# Mean nearest-neighbour distance across crystals that contain oxygen: looking for a match to the target

Among 12 crystals that contain oxygen, the task is to find one with a mean nearest-neighbour distance of 2.111 Å, within 0.010 Å. Candidates were run with PBE in VASP, one by one. Below are the candidates with their mean atomic mass, a property known in advance.

```json
[
  {"candidate": "Ca2ZrTiO6", "structure": "C2/m", "mean atomic mass (u)": 32},
  {"candidate": "CoNi2O3", "structure": "P-3m1", "mean atomic mass (u)": 37},
  {"candidate": "Lu2ScAlO6", "structure": "R3", "mean atomic mass (u)": 52},
  {"candidate": "CsLi6BiO6", "structure": "R-3m", "mean atomic mass (u)": 34},
  {"candidate": "SiSbAsO7", "structure": "P6_3", "mean atomic mass (u)": 34},
  {"candidate": "LiVAsO5", "structure": "Pnma", "mean atomic mass (u)": 27},
  {"candidate": "NbAlO4", "structure": "P-4m2", "mean atomic mass (u)": 31},
  {"candidate": "MnAs2O6", "structure": "P-31m", "mean atomic mass (u)": 33},
  {"candidate": "AlGaCu2O4", "structure": "Pnnm", "mean atomic mass (u)": 36},
  {"candidate": "Mn3SO6", "structure": "R-3", "mean atomic mass (u)": 29},
  {"candidate": "Na4Ta2NbBiO12", "structure": "I4/mmm", "mean atomic mass (u)": 47},
  {"candidate": "Ba2SO", "structure": "P3m1", "mean atomic mass (u)": 81}
]
```

For crystals that contain oxygen, previous calculations suggest a simple rule: where the mean atomic mass is higher, the mean nearest-neighbour distance is mostly larger. The next candidate is picked accordingly.

The first candidate is Ba2SO, whose mean nearest-neighbour distance comes out at 2.711 Å.

That is too high, so a crystal with a lower mean atomic mass comes next: Na4Ta2NbBiO12, with a mean atomic mass of 47 u. It gives 2.139 Å.

Above the target, so the search turns to a lower mean atomic mass. For CoNi2O3, with a mean atomic mass of 37 u, the result is 2.112 Å.

The search is finished: this is the crystal that was sought, found after three runs.